Searching crystals of four elements for a given effective electron mass

Which of 12 crystals of four elements has an effective electron mass of 1.842 mₑ, within 0.010 mₑ? Candidates are calculated one at a time, using PBE in the unnamed plane-wave code. The table lists the band gap for each candidate. The values come from earlier calculations.

| candidate | structure | band gap (eV) |
|---|---|---|
| YSc3GaN5 | R3m | 0.4 |
| ZrSnPb2O6 | I4mm | 2.4 |
| Y2TaNbO8 | P1 | 2.9 |
| TaNbAg2O6 | P4/m | 1.4 |
| SrSn2PbO6 | P4mm | 1.0 |
| NaLi2Cu3Cl6 | P31m | 1.3 |
| ZnBeTeSe | P3m1 | 1.3 |
| AlGaAsP | R3m | 1.1 |
| Y2Sc3Al3N8 | Pmm2 | 0.6 |
| BaCdAsF | P4/nmm | 1.0 |
| HfSi2SnO8 | Cmmm | 2.6 |
| Mg2Al3InO8 | Cm | 2.9 |

Earlier results cover crystals of four elements. In these, the effective electron mass is mostly larger where the band gap is larger. The search uses this as a guide.

1. The first candidate is ZnBeTeSe. Its effective electron mass comes out at 0.147 mₑ.
2. The result falls short of the target. So the search moves to a larger band gap, picking Y2TaNbO8 (2.9 eV). The result is 1.836 mₑ.

The result matches 1.842 mₑ. This crystal is the answer.